Here is the search for a mean nearest-neighbour distance of 2.626 Å, within 0.030 Å, among 10 crystals of three elements. Each candidate was calculated in turn with MACE-MPA-0 in MACE 0.3.16.

Each candidate's mean atomic mass was known in advance:

```
candidate                  mean atomic mass (u)
CeRh2P2 (P4/nmm)                          81.58
Co2NiSn (Heusler)                         73.82
PbTiO3 (cubic perovskite)                 60.61
Ru2CO (P-6m2)                             57.54
CrNiAs (P-62m)                            61.87
In3Ni4Ag3 (P2/m)                          90.28
ZnCu2O3 (P-3m1)                           40.08
HgPd2Pt (C2/m)                           152.13
CuAg2Sn (P2_1/m)                          99.50
AlSbAs2 (P-4m2)                           74.65
```

Among crystals of three elements, a higher mean atomic mass has mostly gone with a larger mean nearest-neighbour distance in earlier results. That steered which candidate I picked next.

I started with Co2NiSn, which gave 2.558 Å. The value was below the target. Going to a higher mean atomic mass meant CeRh2P2, at 81.58 u, which gave 2.529 Å. The result for CeRh2P2 moved away from the target, against the rule of thumb, so the mean atomic mass is clearly not all that counts. Since the result was too low, I moved to a crystal with a higher mean atomic mass, In3Ni4Ag3 (90.28 u), and got 2.613 Å. The target is met by In3Ni4Ag3, with 2.613 Å, and the search needed three runs.